# Which pressure gives MgHf2O5 (Cmcm) the wanted lattice parameter b

The aim was to find the pressure at which the lattice parameter b of MgHf2O5 (Cmcm) reached 10.347 Å, within 0.010 Å. Calculations with MACE-MPA-0 in MACE were used. Runs were possible only at 0, 2.5, 5 and 7.5 GPa.

Run 1 was made at 0 GPa and gave 10.423 Å. The last value came out too high. As pressure usually shortens the lattice parameters, the appropriate side was clear, and 5 GPa produced 10.320 Å.

The target lay between the results at 0 GPa and 5 GPa, so the next run was at 2.5 GPa, between them. It gave 10.369 Å. The search ended without a match. Neighbouring settings 2.5 GPa and 5 GPa bracketed 10.347 Å, yet both missed the tolerance. 2.5 GPa came nearest with 10.369 Å, and a straight line between the two results crossed the target near 3.6 GPa.